Calculations with PBEsol in GPAW were used to determine the strain along [0001] under uniaxial stress at which the Fermi velocity of BaSi2 (CdI2 type) reaches 5.99 ×10⁵ m/s, within 0.01 ×10⁵ m/s. No settings other than -2.4, -1.2, 0, +1.2 and +2.4 % were considered in the calculations.

The value obtained in the first run, at 0 %, is 5.92 ×10⁵ m/s. The result lies below the target. To find the direction, a second run is performed at −1.2 %, which yields 5.86 ×10⁵ m/s. By a linear estimate from the last two runs, the target lies at about +1.4 %. The run is made at the nearest available setting, +1.2 %, and gives 5.97 ×10⁵ m/s. The last step did not go far enough, although in the right direction. The next run is made at +2.4 %, yielding 5.99 ×10⁵ m/s. The target 5.99 ×10⁵ m/s is thereby reached within the tolerance, and no further runs were made.